Using SevenNet-l3i5 in SevenNet, we searched for the pressure at which the maximum zone-centre phonon frequency without LO shift of LaAu (Cmcm) equalled 106.51 cm⁻¹ within 0.50 cm⁻¹. Calculations were limited to the settings 0, 0.5, 1 and 2 GPa.

Starting at 0 GPa, we found 101.12 cm⁻¹. With the first run at the end of the available range and its result too low, every remaining candidate lay on one side. We took 1 GPa next and obtained 106.37 cm⁻¹. The result was close enough to 106.51 cm⁻¹, within the tolerance, and the search stopped here.